The goal is a band gap of 2.54 eV for ZnSe (zinc blende), within 0.01 eV. We vary the pressure and calculate with G0W0@PBE in VASP. The crystal structures were relaxed with PBEsol beforehand. Calculations are available only at 0, 1, 2 and 4 GPa.

The first run, at 0 GPa, gives 2.39 eV. The search began at an end of the available settings. That result falls short of the target. The next candidate is 1 GPa, on the only side left. It yields 2.46 eV. A straight line through the last two points meets the target near 2.1 GPa. We take 2 GPa, the nearest setting, which gives 2.53 eV. The tolerance is met, and the search ends here.